Search over pressure for a target density in GaAl3N4 (P3m1)

We run VASP with PBE at several values of the pressure until the density of GaAl3N4 (P3m1) lies within 0.005 g/cm³ of 4.019 g/cm³. The setup permits runs at 0, 1.5, 3 and 4.5 GPa. No intermediate or further settings enter the calculation.

The first run, at 0 GPa, gives 3.931 g/cm³. So far the value is too low. We know that pressure raises the density. The next run therefore uses 3 GPa and returns 3.992 g/cm³.

The last two runs define a line that meets the target at roughly 4.3 GPa. We take the nearest setting, 4.5 GPa, and get 4.022 g/cm³. That meets the tolerance, so no further run is needed.